So, for InAs (zinc blende): which share of In replaced by Al brings its Poisson's ratio to 0.287, to within 0.001? We'll work it out with PBEsol, using GPAW. We can only run it at 25, 50, 75 and 100 %, so those are the settings to pick from.

At 100 %, the result is 0.270. Too low on the first try, and that was at the end of the range, so there is nothing further in that direction. We go to 75 %, which comes out at 0.278. The linear estimate from the last two runs puts the target at about 47 %. At 50 %, the nearest option, we get 0.285. Right direction, not enough. Next we try 25 %, further along, and get 0.290. The target of 0.287 lies between the results for 25 % and 50 %, which are neighbouring settings, but neither one is within the tolerance. The closer of the two is 50 %, at 0.285. A straight line between the two results would hit the target at about 40 %.